**Search over biaxial strain in the (100) plane for a chosen density of ZrNb2N3 (Immm)**

This search determined the biaxial strain in the (100) plane at which the density of ZrNb2N3 (Immm) equalled 7.656 g/cm³ within 0.020 g/cm³, using BLYP in SIESTA 5.4.2. Calculations could be carried out only at -2.4, -1.2, 0, +1.2 and +2.4 %.

Starting at 0 %, the calculation returned 7.490 g/cm³.

It was known that stretching a crystal usually lowers its density. As the value was too low, -2.4 % was chosen next, and it gave 7.696 g/cm³.

The target lay between the results at -2.4 % and 0 %, so -1.2 %, between the two, was tried next. It gave 7.599 g/cm³.

-2.4 % and -1.2 % were neighbouring settings, and the target of 7.656 g/cm³ lay between their results, but neither result was within the tolerance. The closer one came from -2.4 %, with 7.696 g/cm³. A straight line between the two results reached 7.656 g/cm³ at about -1.9 %.